## The density of Zr4GeSb7 (Pm) as a function of biaxial strain in the (001) plane

The aim was to find the biaxial strain in the (001) plane at which the density of Zr4GeSb7 (Pm) came to 7.930 g/cm³, within 0.020 g/cm³. The runs used PBEsol in VASP 6.6.1. Only a fixed set of settings was available for the simulations: -1.6, -0.8, 0, +0.8 and +1.6 %.

The first run, at 0 %, gave 7.845 g/cm³. With the current value too low, the search drew on a basic fact: stretching a crystal usually lowers its density. Following it, the next run was made at −1.6 % and gave 8.014 g/cm³.

A straight line through the last two runs reached the target at about −0.80 %. The nearest available setting was −0.8 %, which gave 7.933 g/cm³. This result fell within the tolerance, so no further runs were needed. In all, the search took three runs.